## Ge (P6_3/mmc): pressure required for a given lattice parameter a

The question was at which pressure the lattice parameter a of Ge (P6_3/mmc) would be 3.9440 Å, with a tolerance of 0.0050 Å. It was answered by runs with r2SCAN in VASP 6.6.1. The available settings were limited to 0, 1.5, 3 and 6 GPa, and no runs were made at other values.

The search began at 6 GPa, where the calculation gave 3.9015 Å.

3 GPa was tried next and gave 3.9473 Å. It had been chosen because the value was too low and because pressure usually shortens the lattice parameters. This was within the tolerance, and the search ended.